Which of 12 crystals of four elements has a minimum direct gap of 3.27 eV, within 0.10 eV? Calculations in GPAW with PBEsol answer this, one candidate after another. The structures used here were not relaxed with the same method. Their relaxation had been done with PBE. Before the search, the mean atomic mass is known for all candidates. Here are the values.

| candidate | structure | mean atomic mass (u) |
|---|---|---|
| Ca2TaBiO6 | I4/m | 57 |
| NaLi3C2O6 | C2/m | 14 |
| Zn2GeP2Br2 | C2 | 61 |
| ScAlSi2O7 | C2 | 22 |
| NaLiNb2O6 | R3 | 31 |
| AlInN2O8 | C2 | 25 |
| GaCuPCl | I2_12_12_1 | 50 |
| ZrHf2SnO8 | P-42m | 58 |
| BaSrTi2O6 | Imm2 | 42 |
| ScNbPb2O6 | Amm2 | 65 |
| Al3Ga2InN6 | Cm | 35 |
| ZnAl2P2I2 | C2 | 62 |

Within crystals of four elements, crystals with a higher mean atomic mass mostly show a smaller minimum direct gap. This comes from earlier results. It guides which candidate we try.

NaLi3C2O6 is the first candidate. It gives a minimum direct gap of 3.91 eV. This result is too high. A crystal with a higher mean atomic mass is tried next. That is AlInN2O8, with a mean atomic mass of 25 u. It gives 3.30 eV. This is within the tolerance of the target. This crystal is the one we were looking for.